Finding the share of Ga replaced by In that gives GaCuO2 (R-3m) a chosen transverse speed of sound

Here the transverse speed of sound of GaCuO2 (R-3m) should come out at 2.99 km/s, within 0.03 km/s. The unknown is the share of Ga replaced by In. We search for it with PET-OMAD-S runs in UPET 0.3.1. Runs are only possible at 0, 33.3, 66.7 and 100 %.

We start at 33.3 %. The result is 2.89 km/s. The result lies below the target, and one run gives no direction. So we also run at 66.7 %, which gives 2.67 km/s. Wrong direction. The next run is at 0 %, on the other side, and gives 2.97 km/s. The target is met, so the search finishes.